**Tuning the volume per atom of Si8Ge7C (C2) by biaxial strain in the (001) plane**

Exercise: at which biaxial strain in the (001) plane does the volume per atom of Si8Ge7C (C2) reach 19.413 Å³, within 0.030 Å³? Calculations with PBEsol in GPAW answer this. Only the settings -0.75, 0, +0.75 and +1.5 % can be used for runs.

A first run at +1.5 % yields 20.019 Å³.

Because stretching a crystal usually gives it more volume, a result that is too high calls for +0.75 % next. It gives 19.815 Å³.

A linear estimate gives about -0.73 %. The nearest setting that can be run is -0.75 %. It gives 19.412 Å³.

This matches 19.413 Å³ within the tolerance, which ends the search.